### Finding the share of Mg replaced by Sn that gives Mg3ZnO4 (Cmmm) a target formation energy

We search for the share of Mg replaced by Sn that brings the formation energy of Mg3ZnO4 (Cmmm) to -0.95 eV/atom ± 0.09 eV/atom. All runs use r2SCAN in VASP. The available settings are 0, 33.3, 66.7 and 100 %. No other settings can be run.

At 33.3 %, the first run gives -1.89 eV/atom. The value is below the target. To find the direction, we run at 0 % and get -2.67 eV/atom. A straight line through the last two runs reaches the target at about 73 %. The nearest available setting is 66.7 %. It gives -1.28 eV/atom. We go further in the same direction, to 100 %. The result is -0.89 eV/atom. The result meets the target of -0.95 eV/atom within the tolerance. The search ends after four runs.